The question considered here is which pressure brings the lattice parameter a of ScGa2InO6 (P3m1) to 3.338 Å, to within 0.002 Å. It is answered by calculations in SIESTA with PBE. Runs were possible at 0, 2, 4 and 6 GPa only, and the discussion below is confined to these settings.

The search begins at 0 GPa, where the result is 3.360 Å.

At 4 GPa, the calculation gives 3.337 Å. This setting was selected because the preceding value was too high and because pressure usually shortens the lattice parameters.

With 3.337 Å at 4 GPa, the target of 3.338 Å is met, and the search ends after two runs.